Target: a maximum atomic spin moment of 1.10 μB, with a tolerance of 0.02 μB, from a pool of 14 crystals that contain strontium. We calculate candidates one by one with r2SCAN in the unnamed plane-wave code. The crystal structures were relaxed beforehand with PBE, a different method from the one used here. We already have the density of states near the Fermi level for all candidates from earlier calculations. Here they are.

| candidate | structure | DOS within 0.2 eV of the Fermi level (states/eV per atom) |
|---|---|---|
| SrHfTi2O6 | R32 | 0.300 |
| SrCaVO4 | I4mm | 0.279 |
| Sr2MgReO6 | Fm-3m | 0.334 |
| Sr2RuSnO6 | P4/mmm | 0.198 |
| SrRuO3 | Imma | 0.258 |
| SrMgVO4 | I4mm | 0.286 |
| SrZrTi2O6 | R32 | 0.328 |
| SrVCdO4 | I4mm | 0.272 |
| SrEu3O4 | Pm-3m | 0.399 |
| SrRuO3 | I4/mcm | 0.271 |
| BaSrRu2O6 | I-42m | 0.264 |
| Sr2HfRuO6 | C2/m | 0.283 |
| SrRu2PbO6 | P4mm | 0.258 |
| SrVZnO4 | I4mm | 0.488 |

Earlier results for crystals that contain strontium show that those with a higher density of states near the Fermi level mostly have a smaller maximum atomic spin moment. We use this to choose the next candidate.

The first candidate is SrCaVO4, and its maximum atomic spin moment comes out as 0.79 μB. Too low. We move to a lower density of states near the Fermi level and take BaSrRu2O6, with 0.264 states/eV per atom, which gives 1.15 μB. Too high, which points to a higher density of states near the Fermi level. SrRuO3 (I4/mcm), at 0.271 states/eV per atom, gives 1.14 μB. Since that is too high, we choose SrVCdO4, with a higher density of states near the Fermi level of 0.272 states/eV per atom, and obtain 0.80 μB. After four runs, the picture is this: the rule points to a density of states near the Fermi level somewhere from 0.271 states/eV per atom to 0.272 states/eV per atom, and we have no untried candidate inside that range. The nearest result came from SrRuO3 (I4/mcm), with 1.14 μB.